To find the pressure at which SrRuO3 (cubic perovskite) attains a mean nearest-neighbour distance of 2.139 Å, within 0.002 Å, we performed a series of PBE calculations with VASP. Since runs are possible only at 0, 3, 6 and 12 GPa, the answer is restricted to these values.

At 0 GPa, the initial run gives 2.152 Å. It is known that pressure usually brings the atoms closer together. As the current result was too high, this pointed to 3 GPa as the next setting, and the run there gave 2.138 Å.

The result is thus within the tolerance, and the search concluded after two runs in total. Interpolation between the existing runs indicates that exactly 2.139 Å corresponds to a setting of about 2.79 GPa.